# A target effective electron mass among crystals that contain scandium

Which of these 8 crystals that contain scandium has an effective electron mass of 0.26 mₑ, within 0.02 mₑ? We calculate the effective electron mass one candidate at a time with SCAN in VASP.

The table shows the band gap of every candidate, taken from earlier calculations.

```
candidate           band gap (eV)
ScAlO3 (I4/mcm)               3.2
LaMgScO4 (I4mm)               3.2
Sc3Al2GaN6 (Cm)               2.7
ScInN2 (P-4m2)                1.6
ScInN2 (P4/mmm)               0.9
YSc2AlO6 (P-6m2)              3.9
Y2Sc5AlN8 (C222)              0.6
LuScAl2O6 (P2_1/c)            3.7
```

We can use what is known for crystals that contain scandium. In earlier results, those with a larger band gap mostly had a larger effective electron mass, so that is how we pick.

Starting with ScInN2 (P4/mmm), we get 0.13 mₑ.

The result falls short, so we pick ScInN2 (P-4m2), whose band gap is larger at 1.6 eV. We get 0.27 mₑ.

That is close enough to 0.26 mₑ. This crystal is the answer, and the search took two runs.